For YSb (rock salt), we look for the thickness of a film with (001) faces that gives a work function of 4.246 eV within 0.008 eV. The work function is calculated with PBEsol, using VASP. For this question, the set of allowed settings is fixed: 9.2, 12.2, 15.3 and 18.4 Å.

The first run, at 12.2 Å, gives 4.201 eV. The result is too low, and one point does not give a direction. A second run at 18.4 Å gives 4.245 eV. The result meets the target of 4.246 eV within the tolerance. The search stops here.